The question was at which biaxial strain in the (0001) plane the volume per atom of In5Sb2As2P (R3m) reached 31.085 Å³, within 0.100 Å³. It was answered with PET-OMat-S calculations in UPET 0.3.1. Runs were available for -3, -1.5, 0, +1.5 and +3 %, and only for these.

The first run, at 0 %, gave 31.713 Å³. The result up to this point was too high, and stretching a crystal usually gives it more volume. The search accordingly moved to -3 %, where the value was 30.408 Å³. A linear estimate from the last two runs put the target at about -1.4 %. The run was made at -1.5 %, the closest setting available, and gave 31.056 Å³. Since this met the target within the tolerance, the search was complete after three runs.

The table below lists each run described above, in chronological order.

| strain (%) | volume per atom (Å³) |
|---|---|
| 0 | 31.713 |
| -3 | 30.408 |
| -1.5 | 31.056 |